**Biaxial strain in the (001) plane needed for a chosen mean nearest-neighbour distance in Nb5C2N3 (Immm)**

Target: a mean nearest-neighbour distance of 2.185 Å for Nb5C2N3 (Immm), within 0.002 Å. I vary the biaxial strain in the (001) plane and calculate with PET-OMAD-S, using UPET. Only -2.4, -1.2, 0, +1.2 and +2.4 % can be computed, so I stay with those.

First run, at 0 %: 2.177 Å. So far the result is too low. I know that stretching a crystal usually moves its atoms apart. That points to +2.4 %, and there I got 2.190 Å. The last two points, joined by a straight line, put the target near +1.5 %. Closest available: +1.2 %. It gives 2.186 Å. That meets the target of 2.185 Å, and I end the search.